LDA calculations in GPAW, one candidate at a time, seek an electron affinity of 2.9 eV (within 0.1 eV) among 11 films with (110) faces. The structures used here are those relaxed with r2SCAN. The band gap of each candidate is known from earlier calculations:

| candidate | crystal structure | film | band gap (eV) |
|---|---|---|---|
| TiRhAs(110) | half-Heusler | 4.1 Å | 0.2 |
| ZnO(110) | zinc blende | 8.0 Å | 1.2 |
| Al3SbAs2(110) | – | 12 Å, Sb at the surface | 0.5 |
| SnC(110) | zinc blende | 5.4 Å, H-capped | 2.2 |
| HfSnS4(110) | Imma | 7.7 Å | 0.8 |
| HfO2(110) | I4_1/amd | 8.4 Å | 3.8 |
| SiGe(110) | zinc blende | 9.9 Å, H-capped | 1.1 |
| ZnSe(110) | zinc blende | 10.0 Å | 1.6 |
| CuI(110) | zinc blende | 19.0 Å | 1.3 |
| PbS(110) | rock salt | 8.3 Å | 1.2 |
| InCuSe2(110) | I-42d | 4.1 Å | 1.3 |

The choice is guided by earlier results for films with (110) faces: where the band gap is larger, the electron affinity is mostly smaller. For SiGe(110), the first candidate, the electron affinity is 3.4 eV. To bring the value down, ZnSe(110) with a larger band gap (1.6 eV) is calculated next: 4.2 eV. The result for ZnSe(110) goes the wrong way, showing that band gap is not all that counts. The search continues. Since the value is too high, the search moves to a larger band gap: HfO2(110) (3.8 eV), giving 2.9 eV. This crystal meets the target 2.9 eV within the tolerance and ends the search after three runs.